At which strain along [001] under uniaxial stress does the band gap of Ta2O5 (Cmmm) reach 1.981 eV, within 0.008 eV? We answer this with LDA calculations in VASP. All structures enter these calculations after a prior relaxation with PBE. The setting must come from the list -1.5, 0, +1.5 and +3 %, as these are the only values at which a run is possible.

A first calculation at -1.5 % returns 2.079 eV. An extreme setting starts the search, and its result exceeds the target. This leaves candidates on one side only. Among them, 0 % comes next and gives 2.037 eV. Drawing a straight line through the last two results, we expect the target at about +2.0 %. The nearest setting we can use is +1.5 %, which yields 1.983 eV. That meets the target: at +1.5 % the value is 1.983 eV, after three runs.

The following table lists every run described above, in the order in which it was made.

| strain (%) | band gap (eV) |
|---|---|
| -1.5 | 2.079 |
| 0 | 2.037 |
| 1.5 | 1.983 |